Runs with PBEsol in GPAW 26.7.0 are used to find the biaxial strain in the (010) plane at which PdPt3SiGe3 (Pm) reaches an in-plane stress of 2.88 GPa. A deviation of up to 0.30 GPa is accepted. We can run at -1.6, -0.8, +0.8 and +1.6 %. No other settings are possible.

The search begins with a run at +0.8 %, which gives 1.60 GPa.

The current value is too low. The next setting follows from physics, because more stretching needs more tensile stress. We choose +1.6 %. It yields 3.07 GPa. This is within the tolerance of the target, 2.88 GPa. The search ends here, after two runs.